Search over 17 crystals that contain phosphorus. Target bulk modulus: 47 GPa within 7 GPa. Each candidate is a separate PET-OMat-S calculation in UPET. Known formation energies from earlier calculations, listed by candidate:

\begin{tabular}{lr}
\hline
candidate & formation energy (eV/atom) \\
\hline
Al5GaSb4P2 (Cm) & -0.23 \\
SrLiAlIn2P4 (P-42m) & -0.49 \\
Cr2AsP (P-6m2) & -0.27 \\
TaNb3P4 (C2) & -0.97 \\
Al2GaAs2P (Cm) & -0.47 \\
Al2B2AsP3 (Amm2) & -0.20 \\
Cd2Pt10AsP (I4/mmm) & -0.29 \\
GaB4PN4 (R3m) & -0.49 \\
ScInPN (P3m1) & -0.67 \\
Ni2Sb2PCl (P2\_1) & -0.25 \\
In3Bi2P (P3m1) & 0.02 \\
Be2Ge2AsP3 (Pm) & -0.20 \\
Ti4NiP (P4/mcc) & -0.63 \\
In2CdSnAs3P (Cm) & -0.17 \\
CoReP (Pnma) & -0.36 \\
TaNbP2 (P4/mmm) & -0.50 \\
Al4In2As5P (Cm) & -0.41 \\
\hline
\end{tabular}

For crystals that contain phosphorus, earlier results link formation energy and bulk modulus. A higher formation energy mostly means a lower bulk modulus. The next candidate is chosen on that basis.

1. Candidate 1 is TaNb3P4. The calculated bulk modulus is 189 GPa.
2. That is too high. Next comes a crystal with a higher formation energy: TaNbP2, at -0.50 eV/atom. It gives 176 GPa.
3. The value is too high, so the search moves to a higher formation energy. In2CdSnAs3P has -0.17 eV/atom, and its result is 50 GPa.

The target was 47 GPa. This crystal meets it. No further candidates are needed.